## Crystals of space group Pm with a prescribed minimum direct gap

The search covers 13 crystals of space group Pm, with a minimum direct gap of 4.224 eV, within 0.100 eV, as the aim. One candidate at a time is calculated with GLLB-SC in GPAW 26.7.0. All structures used here had previously been relaxed with PBE. Already known for each candidate is the mean atomic mass, listed as follows.

| candidate | mean atomic mass (u) |
|---|---|
| MgZn7O8 | 38 |
| ZnCd3Se2S2 | 78 |
| Si3Ge2SnN8 | 33 |
| Cd3HgSe4 | 107 |
| Ge3SnTe2SeS | 88 |
| Zr3Si3N8 | 34 |
| SiGe5N8 | 36 |
| ScGa2BP4 | 40 |
| HfMoO5 | 51 |
| Al7InN8 | 26 |
| Cd3HgTe4 | 131 |
| ScGa2BAs4 | 62 |
| ScGa2BN4 | 31 |

Among crystals of space group Pm, a higher mean atomic mass has mostly come with a smaller minimum direct gap in earlier results, which guides the selection.

For ScGa2BP4, the first candidate, the minimum direct gap comes out as 1.532 eV. The result is too low, which points to a lower mean atomic mass. The next candidate is therefore Al7InN8, with a mean atomic mass of 26 u, and it gives 4.179 eV. The result meets the target of 4.224 eV within the tolerance, so this is the crystal sought.